Question: which of 10 crystals that contain chlorine reaches a minimum direct gap of 4.510 eV, within 0.080 eV? I answer it one calculation at a time, with PBE+D3 in CP2K 2026.2.

Known mean atomic mass for all candidates:

```
candidate	structure	mean atomic mass (u)
KClO4	F-43m	23
CsCl	zinc blende	84
LiCl	wurtzite	21
ZnCl2	I-42d	45
MgZnCl4	C2/m	39
NaLiBrCl	R3m	36
BiSbSe2Cl2	P2_1/m	93
BiCl3	P-31m	79
RbCl	rock salt	60
CaMgCl4	C2/m	34
```

My choice follows earlier results for crystals that contain chlorine, in which the minimum direct gap is mostly smaller where the mean atomic mass is higher.

I begin with CaMgCl4 and get a minimum direct gap of 4.639 eV.

The result is above the target, so the next pick has a higher mean atomic mass. That is NaLiBrCl, with 36 u, and it gives 4.577 eV.

So this is the one, and I stop here.